Tuning the density of AlBAsN (P-6m2) by share of As replaced by Sb

The density of AlBAsN (P-6m2) should come to 3.332 g/cm³, within 0.030 g/cm³. The share of As replaced by Sb that achieves this is sought with PET-MAD-S 1.6+D3(BJ) in UPET 0.3.1. At 0, 25, 50, 75 and 100 % a run is possible, and at no other setting.

Starting at 25 % yields 3.497 g/cm³. Above target. A second run at 50 % is needed to see the direction, and it gives 3.652 g/cm³. The step made things worse. So the next run goes the opposite way, to 0 %, and returns 3.311 g/cm³. Here the search ends, since the result is within the tolerance. Between the runs, exactly 3.332 g/cm³ would fall near 2.8 %.